The aim here is to find the thickness of a film with (010) faces at which Ta2NbCN2 (Amm2) has a density of states near the Fermi level of 0.327 states/eV per atom to within 0.006 states/eV per atom. We address this with r2SCAN in VASP. Runs are available at 4.6, 9.2, 13.7 and 18.3 Å and at no other settings.

Beginning at 9.2 Å, we find 0.425 states/eV per atom. This is too high, and a single run does not tell us which way to go, so we made a second run at 4.6 Å. It gives 0.909 states/eV per atom.

That step moved away from the target, so we turned around and tried 13.7 Å, which yields 0.338 states/eV per atom. The last step went the right way but not far enough, so we continued to 18.3 Å. This gives 0.324 states/eV per atom. The result falls within the tolerance, so this setting is the one we keep.